Which of 12 crystals that contain cadmium has a minimum direct gap of 0.6 eV, within 0.1 eV? The minimum direct gap is calculated with PBEsol in SIESTA 5.4.2, one candidate at a time. All structures were relaxed with r2SCAN before these calculations.

Known values of mean atomic mass for all candidates are given below.

```
candidate	mean atomic mass (u)
Ga2CdSe4 (I-4)	81
CdSn2O3 (C2/m)	66
Ga2CdS4 (spinel)	54
Cs4CdPb3Br12 (Im-3m)	111
CdCO3 (R-3c)	34
In2CdF4 (I4/mmm)	60
Cd5TeSe2S2 (I-4m2)	91
BaCd2AsP (P4mm)	94
MgCd5S6 (P31m)	65
Zn2CdHg2Te5 (Imm2)	128
Cd2SeS (P3m1)	84
ZnCd2S3 (Imm2)	64
```

The choice of candidates follows a trend seen in earlier results for crystals that contain cadmium, where a higher mean atomic mass mostly goes with a smaller minimum direct gap.

1. The search starts with CdSn2O3, which gives 1.6 eV.
2. The value lies above the target, so Cd5TeSe2S2, whose mean atomic mass is higher at 91 u, is calculated next. It gives 0.5 eV.

This crystal therefore meets the criterion, and the search stops after two runs.